# Locating the biaxial strain in the (111) plane at which Ta (bcc) reaches a set Fermi velocity

The aim is to find the biaxial strain in the (111) plane at which Ta (bcc) has a Fermi velocity of 6.09 ×10⁵ m/s, to within 0.01 ×10⁵ m/s. Calculations use PBEsol in Quantum ESPRESSO 7.5. The available runs cover -0.5, 0, +0.5 and +1 % and no other settings.

We start at +1 % and obtain 5.94 ×10⁵ m/s. Run one was made at the edge of the available settings. Its value was too low, which leaves settings on one side only. Setting +0.5 % comes next and gives 6.01 ×10⁵ m/s.

Drawing a straight line through the last two points gives about −0.07 %. The nearest setting we can use, 0 %, yields 6.06 ×10⁵ m/s. From the last two runs, a linear estimate gives −0.30 %. At −0.5 %, the closest available setting, the result is 6.09 ×10⁵ m/s. That meets the target of 6.09 ×10⁵ m/s within the tolerance. The search ends after four runs.